## Finding the share of Cd replaced by Hg that gives ZnCd2Te3 (Cc) a chosen lattice parameter a

For ZnCd2Te3 (Cc), I searched for the share of Cd replaced by Hg that gives a lattice parameter a of 7.7601 Å within 0.0007 Å, using calculations with Stillinger-Weber in LAMMPS. My calculations are limited to the settings 0, 25, 50, 75 and 100 %.

I started at 25 % and got 7.7705 Å. The value was above the target, but with only one run I did not know in which direction to change the setting. I therefore tried 75 % next and got 7.7622 Å. Since the change was in the right direction but too small, I continued to 100 % and got 7.7605 Å. I reached the target at 100 % with a value of 7.7605 Å, after three runs.